Tuning the mean nearest-neighbour distance of CdSe (zinc blende) by adjusting the biaxial strain in the (110) plane

Which biaxial strain in the (110) plane gives CdSe (zinc blende) a mean nearest-neighbour distance of 2.621 Å, within 0.001 Å? To find out, we ran bond-order calculations in LAMMPS at several settings. The available settings for this search are 0, +0.8, +1.6 and +2.4 %, so the answer has to be taken from these alone.

Starting at 0 %, we obtain 2.617 Å.

With the value too low, the choice of the next setting follows from the fact that stretching a crystal usually moves its atoms apart. Accordingly, +0.8 % is tried next, and it yields 2.621 Å. The result is close enough to the target of 2.621 Å, and the search stops after two runs.